**Screening crystals of space group I-4m2 for a target band gap**

Suppose a band gap of 4.3 eV is required, within 0.2 eV. Which of 13 crystals of space group I-4m2 provides it? We calculate candidates one at a time, using GPAW with HSE06@PBE. The crystal structures used here had previously been relaxed with PBEsol. We start from the mean atomic mass, which is known for all candidates:

```
candidate,mean atomic mass (u)
HfSi2GeO8,36
TaGaO4,52
NbSi2BiO8,41
MgHg2S3,87
AlIn2SbP2,73
Al2InP3,44
NaLiZnS2,32
YNbSi2O8,30
HfGe2SnO8,48
HfSiO4,45
GaIn2AsP2,73
Mg3ZnCd4Te8,101
ZrHfSi2O8,38
```

For crystals of space group I-4m2, a higher mean atomic mass mostly goes with a smaller band gap, as earlier results show. We use this to choose. We begin with YNbSi2O8 and obtain 4.9 eV. To bring the result down, the search picks a crystal with a higher mean atomic mass: ZrHfSi2O8 (38 u). It gives 7.0 eV. The value for ZrHfSi2O8 went the wrong way, which shows that mean atomic mass alone does not decide the outcome. We go on. To bring the result down, the search picks a crystal with a higher mean atomic mass: AlIn2SbP2 (73 u). It gives 1.1 eV. Next, a linear estimate gives a mean atomic mass of about 54 u, and TaGaO4, with 52 u, is the closest candidate left. It gives 4.4 eV. This is the crystal we were looking for, so the search ends.